Among 8 crystals that contain zinc, which one reaches a minimum direct gap of 2.035 eV within 0.060 eV? r2SCAN calculations in GPAW 26.7.0 test one candidate at a time.

Each candidate's volume per atom, as found in earlier calculations, appears in the table below.

```
candidate   structure  volume per atom (Å³)
Zn2CdHg2S5       Imm2                  23.1
Zn3HgSe2S2       P3m1                  22.6
ZnCd3Te4        P-43m                  33.2
MgZn3O4            Pm                  11.8
ZnHgSeS          Pmm2                  24.2
ZnHgTeS          Pmm2                  26.9
Mg3ZnS4         P-43m                  21.9
Zn2SiGeSb4         Pc                  27.8
```

Among crystals that contain zinc, a larger volume per atom has mostly gone with a smaller minimum direct gap in earlier results, and the search uses this as a guide. Starting with Zn2CdHg2S5, the result is 1.033 eV. The value is too low. With a smaller volume per atom of 21.9 Å³, Mg3ZnS4 is next and gives 3.585 eV. The result is too high. A crystal with a larger volume per atom follows, Zn3HgSe2S2 at 22.6 Å³, and gives 1.213 eV. After three runs, no crystal has been found. The results and the guiding rule place the volume per atom of the wanted crystal between 21.9 Å³ and 22.6 Å³. None of the remaining candidates has a volume per atom in this interval. The nearest value, 1.213 eV, belongs to Zn3HgSe2S2.